# Setting the mean nearest-neighbour distance of HfTiTa2Si8 (P2) by adjusting the shear strain between [001] and [010]

Target: a mean nearest-neighbour distance of 2.544 Å for HfTiTa2Si8 (P2), within 0.001 Å. The shear strain between [001] and [010] is varied in PBEsol runs with GPAW. Runs are possible only at 0, +2.25, +4.5 and +6.75 %.

Starting at 0 % gives 2.557 Å.

Because the first run already sits at the end of the available range and its result is too high, the search continues on the one remaining side with +2.25 %, which yields 2.551 Å.

Drawing a straight line through the last two results puts the target near +4.9 %. The closest available setting is +4.5 %, which gives 2.544 Å.

The result is within tolerance, which ends the search after three runs.